### How the thickness of a film with (100) faces was adjusted to set the ionisation energy of ZnGeN2 (Pna2_1)

In this example we wanted to know at which thickness of a film with (100) faces the ionisation energy of ZnGeN2 (Pna2_1) reached 5.58 eV, within 0.01 eV. We answered this with PBEsol calculations in VASP. We restricted ourselves to 5.4, 8.2, 10.9 and 13.6 Å, because no calculations could be carried out at any other setting.

We began with a run at 10.9 Å, which gave 5.55 eV. Too low. One run did not tell us the direction, so we made a second one at 13.6 Å and got 5.52 eV. That step took us away from the target. We went the other way, to 5.4 Å, and got 5.73 eV. The target lay between the results at 5.4 Å and 10.9 Å, so we tried 8.2 Å, which lies between them. It gave 5.58 eV. That result fell within the tolerance of the target, and we ended the search after four runs.